Search of crystals of three elements for a target mean nearest-neighbour distance

Among 11 crystals of three elements, one with a mean nearest-neighbour distance of 2.1450 Å, within 0.0300 Å, is sought. Calculations use rev-vdW-DF2 in VASP 6.6.1, one candidate per run.

Each candidate's mean atomic mass is available in advance, as listed:

| candidate | structure | mean atomic mass (u) |
|---|---|---|
| InBi3S6 | R3m | 93 |
| TiWS4 | Cm | 60 |
| Na2ReI6 | R-3 | 110 |
| Hg2TeO4 | P2/c | 85 |
| ZnSn2O3 | P4/nmm | 58 |
| SnSeO | P3m1 | 71 |
| CsLiSe | P4/nmm | 73 |
| Mg2SO4 | P2/c | 21 |
| ZnNiSb | half-Heusler | 82 |
| SiPbN2 | P-6m2 | 66 |
| Zn3Sn5O8 | P4mm | 57 |

The choice of candidate follows a trend seen in earlier results for crystals of three elements. There, a higher mean atomic mass mostly comes with a larger mean nearest-neighbour distance. The search starts with Mg2SO4, which gives 1.6587 Å. To raise the value, a crystal with a higher mean atomic mass is taken: Zn3Sn5O8, at 57 u. Its result is 2.1479 Å. This crystal satisfies the requirement, so no further candidates are checked. Total: two runs.